Calculations with PBE, performed in CP2K, were used to establish at which biaxial strain in the (100) plane the volume per atom of ZrO2 (P4_2/mnm) came to 13.05 Å³ within a tolerance of 0.02 Å³. Only the settings -2.4, -1.2, 0, +1.2 and +2.4 % were accessible to the calculations.

The initial setting was 0 %, for which 13.17 Å³ was obtained. The current value was too high, and because stretching a crystal usually gives it more volume, the search turned to the side this implied. At −2.4 % the result was 12.93 Å³. A linear estimate put the target at approximately −1.2 %. The closest setting that could be used was −1.2 %, where the result was 13.06 Å³. This value satisfied the tolerance set for the target, and the search finished after three runs in total.